## Finding the strain along [001] under uniaxial stress that gives YNbO4 (P2_1) a chosen effective electron mass

For YNbO4 (P2_1), the question is at which strain along [001] under uniaxial stress the effective electron mass reaches 1.84 mₑ, within 0.02 mₑ. Calculations with PBEsol in the unnamed plane-wave code answer it one run at a time. It helps to keep in mind that the calculations cover just 0, +0.75, +1.5 and +2.25 %, and nothing beyond these settings.

The first run, at 0 %, gives 1.50 mₑ.

The first run already used a setting at one end of the available range, and its result came out too low. That leaves only settings on one side to try, so the next run uses +1.5 %. It gives 1.71 mₑ.

A linear estimate from the last two runs puts the target near +2.43 %. The nearest setting we can use is +2.25 %, and it yields 1.83 mₑ.

The target of 1.84 mₑ has now been reached closely enough, and the search finishes after three runs.

Taken together, the runs described above look like this, listed in the order they were performed.

| strain (%) | electron mass (mₑ) |
|---|---|
| 0 | 1.50 |
| 1.5 | 1.71 |
| 2.25 | 1.83 |